The aim is to identify, from 12 films that contain tin, a crystal whose electron affinity equals 4.74 eV with a tolerance of 0.10 eV. Candidates are calculated one after another with PBE in VASP.

The candidates are listed below together with their mean nearest-neighbour distance, as obtained in earlier calculations.

| candidate | crystal structure | film | mean nearest-neighbour distance (Å) |
|---|---|---|---|
| SnTe(110) | rock salt | 9.1 Å | 3.00 |
| CdSnTe3(11-20) | R3m | 8.8 Å | 2.87 |
| MgSnN2(11-20) | P-6m2 | 3.7 Å | 2.10 |
| SnCO4(100) | I-4 | 9.7 Å | 1.50 |
| Sr2TiSnO6(100) | P4/mbm | 11.3 Å | 2.05 |
| Cs2SnCl6(100) | Fm-3m | 3.8 Å | 2.71 |
| SnPbSe2(100) | P4/nmm | 6.5 Å | 2.74 |
| SiSnSeO3(100) | – | 9 Å, Se at the surface | 1.91 |
| SnPbTe2(110) | P4/mmm | 9.7 Å | 3.17 |
| SnS(110) | rock salt | 12.2 Å | 2.67 |
| Mg2ZnSnO4(001) | – | 9 Å, Sn at the surface | 2.11 |
| HfSnO4(100) | Cmmm | 10.3 Å | 2.04 |

Among films that contain tin, previous calculations show that a larger mean nearest-neighbour distance generally accompanies a smaller electron affinity. The selection is informed by this correlation.

We begin with Sr2TiSnO6(100), for which the electron affinity is 3.92 eV.

Since the result lies below the target, the next candidate should have a smaller mean nearest-neighbour distance. The choice is SnCO4(100) (1.50 Å), giving 6.26 eV.

The last two results, joined by a straight line, point to a mean nearest-neighbour distance of about 1.86 Å. Among the candidates left, SiSnSeO3(100) is nearest, with 1.91 Å, and gives 4.68 eV.

Agreement with 4.74 eV is achieved within the tolerance, identifying this crystal as the one sought.